At which strain along [001] under uniaxial stress does the volume per atom of Si6SnC (P-42m) reach 18.752 Å³, within 0.010 Å³? Calculations with rSCAN in VASP answer this. Calculations are available only at 0, +0.75, +1.5 and +2.25 %.

The first run, at 0 %, gives 18.686 Å³. The current value is too low. It is known that stretching a crystal usually gives it more volume, so the search moves to +0.75 % and obtains 18.746 Å³. The target 18.752 Å³ is met within the tolerance, which ends the search after two runs.